**A crystal with a chosen maximum zone-centre phonon frequency without LO shift from among crystals of space group P-6m2**

We search 9 crystals of space group P-6m2 for one with a maximum zone-centre phonon frequency without LO shift of 862.41 cm⁻¹ (to within 20.00 cm⁻¹), calculating candidates one by one with rVV10 in the unnamed plane-wave code. From earlier calculations, the candidates have the following values of mean nearest-neighbour distance.

```
candidate  mean nearest-neighbour distance (Å)
Al2B2PN3                                 1.862
TaWS4                                    2.469
NbRuS4                                   2.454
TaWSe4                                   2.603
NbMoTe4                                  2.803
InBN2                                    1.887
InBPN                                    1.988
Al2B2SbN3                                2.199
TaWTe4                                   2.802
```

In earlier results for crystals of space group P-6m2, candidates with a larger mean nearest-neighbour distance were mostly those with a lower maximum zone-centre phonon frequency without LO shift. This informs which one we try next. TaWS4 comes first, and its maximum zone-centre phonon frequency without LO shift is 397.63 cm⁻¹. The result is below the target. Next is InBN2, with a smaller mean nearest-neighbour distance of 1.887 Å, giving 874.48 cm⁻¹. This crystal is the one we were looking for, and the search ends here after two runs.